At which pressure does the band gap of Na2WO4 (spinel) come to 5.095 eV, within 0.020 eV? I settle this with PBE calculations in GPAW 26.7.0. My calculations are restricted to the settings 0, 5, 10 and 20 GPa, so I cannot evaluate any value in between.

I begin with a run at 0 GPa and obtain 4.936 eV. I began at the extreme setting of the range. That result fell short of the target, which leaves only the settings on one side. With 10 GPa I get 5.165 eV. I estimate the target at about 6.9 GPa with a straight line through the previous two runs. Running at 5 GPa, the nearest setting, I obtain 5.094 eV. The result lies within the tolerance. I end the search after three runs.